We sought, among 14 crystals of space group Cm, one with a Young's modulus of 61 GPa, within 3 GPa. The Young's modulus was calculated for one candidate at a time, using PBEsol in the unnamed code. Earlier calculations provide the volume per atom for every candidate, as given below.

| candidate | volume per atom (Å³) |
|---|---|
| Al4AsP3 | 21.0 |
| In4I2BrCl | 32.1 |
| InCdAgSe3 | 27.6 |
| In7AsP6 | 25.8 |
| Ga3BSb3N | 21.5 |
| ZnCu2SiSeS3 | 18.3 |
| MgZn3Cd2O6 | 13.1 |
| Al3Ga2InAs5P | 23.1 |
| Nb2As3P | 17.2 |
| Ga4AsP3 | 20.7 |
| Zn2SeS | 20.7 |
| AlGa4InAs6 | 23.5 |
| In4AsP3 | 26.0 |
| In5BP6 | 22.4 |

Among crystals of space group Cm, a larger volume per atom has mostly gone with a lower Young's modulus in earlier results. The search was guided by this relation.

For ZnCu2SiSeS3, the first candidate, the calculated Young's modulus is 93 GPa. With the value above the target, we turned to Ga3BSb3N, whose volume per atom is larger at 21.5 Å³, giving 60 GPa. Since its value matches the target of 61 GPa within the tolerance, this crystal is the one that was looked for.